Crystals that contain lutetium: search for a crystal with the required entropy at 298 K

The task was to find which of 11 crystals that contain lutetium has an entropy at 298 K of 34 J/(K·mol of atoms), within 1 J/(K·mol of atoms). The entropy at 298 K was calculated for one candidate at a time with PBEsol in VASP. From earlier calculations, the mean nearest-neighbour distance was available for every candidate:

```
candidate          mean nearest-neighbour distance (Å)
LaLuV2O8 (I-4m2)                                  1.82
LuPtSi (Pnma)                                     2.61
Lu3PbC (Pm-3m)                                    2.55
LuZrRu2 (Heusler)                                 2.82
LuPd (CsCl type)                                  2.94
LuPO4 (I4_1/amd)                                  1.67
KLuS2 (R-3m)                                      2.80
LuHg (CsCl type)                                  3.11
Lu2YB6 (R-3m)                                     2.12
RbLuS2 (R-3m)                                     2.83
LuB2 (P6/mmm)                                     2.11
```

The candidates were ordered using a trend found in earlier results for crystals that contain lutetium: those with a larger mean nearest-neighbour distance mostly had a higher entropy at 298 K. The search started with RbLuS2, which gave 36 J/(K·mol of atoms). With the result too high, the search moved to a smaller mean nearest-neighbour distance: KLuS2 (2.80 Å), which gave 33 J/(K·mol of atoms). The requirement was met, and no further crystals were examined.